# Crystals that contain bismuth: selection by elastic constant C11

Goal: an elastic constant C11 of 98.72 GPa, within 3.00 GPa, among 14 crystals that contain bismuth. Method PBE+D3(BJ), program VASP, one crystal per run.

Candidates with their mean nearest-neighbour distance, as calculated before:

| candidate | structure | mean nearest-neighbour distance (Å) |
|---|---|---|
| LuBiS2O | P4/nmm | 2.45 |
| LaBiTe2O | P4/nmm | 2.73 |
| Bi2Te2Se | R-3m | 3.06 |
| Bi2Te3 | R-3m | 3.10 |
| BiSbSe3 | R3m | 2.86 |
| BiF5 | I4/m | 2.03 |
| Bi4Te3Se3 | R-3m | 3.00 |
| BiSbI6 | R3 | 3.04 |
| BiAsTe2Se | R3m | 2.92 |
| Bi2TeSeS | R3m | 2.90 |
| ScBiTe2S | R3m | 2.84 |
| BiAsTe2S | R3m | 2.87 |
| Bi2Te2S | R-3m | 3.01 |
| BiSbTe2Se | R3m | 3.02 |

Among crystals that contain bismuth, those with a larger mean nearest-neighbour distance have mostly had a lower elastic constant C11 in earlier results, so the search uses mean nearest-neighbour distance as a guide.

First candidate: BiSbI6. Elastic constant C11: 25.25 GPa. To bring the result up, LuBiS2O is calculated next, with a smaller mean nearest-neighbour distance of 2.45 Å. It gives 155.35 GPa. Linear estimate puts the mean nearest-neighbour distance at about 2.71 Å, so LaBiTe2O (2.73 Å) is next. It gives 106.23 GPa. A line through the last two points gives mean nearest-neighbour distance near 2.77 Å. ScBiTe2S, at 2.84 Å, is nearest. Result 87.05 GPa. End of search, no crystal found. Bounds on mean nearest-neighbour distance implied by the results and the guiding rule: 2.73 Å to 2.84 Å. No untried candidate lies inside these bounds. Closest: LaBiTe2O (106.23 GPa).